Screening crystals that contain boron to match a target formation energy

In this example we had 13 crystals that contain boron and wanted to find one with a formation energy of 0.5517 eV/atom, within 0.0500 eV/atom. We calculated the formation energy with PBEsol in VASP, one candidate at a time. For each candidate, the mean nearest-neighbour distance was available from earlier calculations, and we gathered these values into the table below.

```
candidate            mean nearest-neighbour distance (Å)
ScGaBN3 (Cm)                                        1.73
TaVB4 (Pmma)                                        1.94
GaInBSb3 (Imm2)                                     2.53
AlB2SbP2 (P3m1)                                     2.12
GaAg2Si2B (P-6m2)                                   2.41
LiBe2BO3F2 (R32)                                    1.57
Ga3BSb4 (R3m)                                       2.50
AlMo2B2 (Cmmm)                                      2.12
Ga3B2SbAs3N3 (P31m)                                 1.90
AgSiB (P6_3/mmc)                                    2.26
AlGa4B3As4N4 (P3m1)                                 1.85
AlB2SbAsP (Cm)                                      2.14
Fe2PtRhB4 (Pm)                                      2.02
```

From earlier results we knew that, for crystals that contain boron, the formation energy mostly rose with the mean nearest-neighbour distance. So when we needed a higher formation energy, we looked at candidates with a larger mean nearest-neighbour distance. We started with AlB2SbP2. Its formation energy was 0.0161 eV/atom. The result was below the target. We therefore picked AgSiB, with a larger mean nearest-neighbour distance of 2.26 Å, and got 0.3875 eV/atom. A straight line through the last two results gave about 2.32 Å for the mean nearest-neighbour distance we needed. The closest candidate still available was GaAg2Si2B, at 2.41 Å, and it gave 0.5656 eV/atom. This crystal met the target of 0.5517 eV/atom within the tolerance, so we stopped.